The target is a strain normal to the plane of -3.29 % for Ti3WO8 (C222), with a tolerance of 0.40 %. The setting varied is biaxial strain in the (010) plane, and each point is calculated with PBEsol in VASP 6.6.1. Only -3, -1.5, +1.5 and +3 % can be used as settings for the runs.

A first calculation at +3 % returns -4.51 %.

The current value is too low. It is known that a crystal that is stretched in a plane usually gets thinner across it. Accordingly, +1.5 % comes next and yields -2.50 %. No setting meets the target. Adjacent settings +1.5 % and +3 % give results on either side of -3.29 %, neither within the tolerance. With -2.50 %, +1.5 % is the closer of the two. A linear estimate between them places the target at about +2.1 %.